# Determination of the pressure at which SiGe2C (Pmm2) attains a target lattice parameter c

The pressure at which the lattice parameter c of SiGe2C (Pmm2) reaches 10.407 Å, within 0.010 Å, was sought by calculations at the PBEsol level with GPAW 26.7.0. No runs can be carried out except at 0, 3, 6, 9 and 12 GPa.

The starting point was 0 GPa, for which 10.488 Å was found.

A value that is too high has been obtained up to this point. Since pressure usually shortens the lattice parameters, the setting 6 GPa is selected next, and the result is 10.341 Å.

According to a straight line through the last two runs, the target lies at about 3.3 GPa. The closest setting available, 3 GPa, gave 10.410 Å.

This lies within the tolerance, and the search is ended.

All runs described above are listed in the table below in the order in which they were performed.

```
pressure (GPa),c (Å)
0,10.488
6,10.341
3,10.410
```